At which strain along [11-20] under uniaxial stress does the transverse strain of LiNbO3 (R3c) come to -0.19 %, within 0.05 %? Calculations with PBEsol, run in VASP, are used to settle this. No runs can be made between the listed settings, which are -2, -1, +1 and +2 %.

The first run, at -1 %, gives 0.24 %. The value obtained so far is too high. Because a crystal that is stretched in one direction usually shrinks across it, the search moves to +1 %, which gives -0.22 %. The value is close enough to the target, and the workflow ends the search at this point.